Using PBEsol in VASP, we calculate the band gap of ZnHgS2 (Cm) at several values of the biaxial strain in the (010) plane until it reaches 0.57 eV, within 0.01 eV. Here the available settings are -1.5, -0.75, 0, +0.75 and +1.5 %, and results exist for no others.

The first run, at 0 %, gives 0.46 eV. Since the result is too low and a single point gives no direction, a second run at +1.5 % is needed. It yields 0.33 eV. On a straight line through the last two points, the target lies at about −1.27 %. The closest setting we can use is −1.5 %, and there the result is 0.57 eV. The search is finished after three runs, since 0.57 eV at −1.5 % meets the target of 0.57 eV.